Matching a required surface energy within films with (11-20) faces that contain nickel

Sought: one of 10 films with (11-20) faces that contain nickel with a surface energy of 1.281 J/m², within 0.030 J/m². Candidates are calculated one at a time with EAM in LAMMPS 22 Jul 2025. Earlier calculations give the mean nearest-neighbour distance for each candidate, as follows.

```
candidate        crystal structure   film  mean nearest-neighbour distance (Å)
Ni(11-20)                      hcp  6.1 Å                                2.452
CoNiPd(11-20)                 P3m1  3.9 Å                                2.474
Al7Ni(11-20)                 P-6m2  7.1 Å                                2.663
Al2NiAg(11-20)                 R3m  5.7 Å                                2.592
CoNiCu(11-20)                 P3m1  3.8 Å                                2.459
Al3Ni(11-20)                  R-3m  7.1 Å                                2.548
Co2Ni2Pt(11-20)                R3m  6.4 Å                                2.481
Ni2Pd(11-20)                 P-3m1  3.9 Å                                2.480
AlNiCu2(11-20)                P3m1  5.3 Å                                2.506
FeNiCu(11-20)                 P3m1  5.0 Å                                2.461
```

For films with (11-20) faces that contain nickel, earlier results link a larger mean nearest-neighbour distance to a lower surface energy in most cases. The choice follows this rule. First candidate: Al7Ni(11-20). Its surface energy comes out as 1.132 J/m². The result lies below the target, so Al2NiAg(11-20) is tried next, as its mean nearest-neighbour distance is smaller (2.592 Å). It gives 1.183 J/m². Following a linear estimate, the target should lie at a mean nearest-neighbour distance of about 2.456 Å. No remaining crystal is closer to this than CoNiCu(11-20), at 2.459 Å. Its result is 2.037 J/m². This is too high, so the next candidate has a larger mean nearest-neighbour distance: Al3Ni(11-20), with 2.548 Å. It gives 1.294 J/m². This meets the target within the tolerance, so the search ends here with this crystal.